# Finding the biaxial strain in the (0001) plane at which Cs2ZrI3Br3 (R3m) reaches a chosen volume per atom

Calculations with r2SCAN in VASP are used to find out which biaxial strain in the (0001) plane brings the volume per atom of Cs2ZrI3Br3 (R3m) to 43.24 Å³, to within 0.09 Å³. No settings other than 0, +1, +2 and +3 % can be used in the calculations.

The value at 0 %, the first setting tried, is 42.04 Å³.

At this stage the value is too low. Since stretching a crystal usually gives it more volume, the search moved to +2 %, and the calculation there gave 43.25 Å³.

This meets the target of 43.24 Å³ within the tolerance, and the search ends.